## Finding a crystal with a wanted band gap among crystals that contain germanium

This search goes through 12 crystals that contain germanium to find one with a band gap of 1.83 eV, within 0.07 eV. The band gap is calculated with PBE+D3 in CP2K, one candidate at a time.

Since the volume per atom of each candidate was calculated earlier, we can list it right away:

```
candidate,volume per atom (Å³)
GePbC2 (P-4m2),15.03
GeC (zinc blende),12.17
GeSnO4 (C2),18.58
Ge2CO2 (I-4m2),12.37
GeS2 (P4_2/nmc),22.57
Sr6GeSnO2 (Pmma),26.73
LiSiGe (R3m),18.49
Si9Ge2C (P3m1),19.21
Ca2CdGe (Fmmm),24.80
Ge9Sn (Imm2),25.05
BaGeO3 (R32),14.92
PbGeO3 (R32),13.60
```

Here a trend helps: among crystals that contain germanium, a larger volume per atom mostly goes with a smaller band gap, according to earlier results. This guides which candidate to try next. We begin with Ca2CdGe. Its calculated band gap is 0.00 eV. This is too low, so a crystal with a smaller volume per atom is taken next: Ge2CO2, with 12.37 Å³. It gives 1.38 eV. Because the result is too low, we choose GeC, whose volume per atom of 12.17 Å³ is smaller. Its result is 1.79 eV. This crystal matches the target, which ends the search after three runs.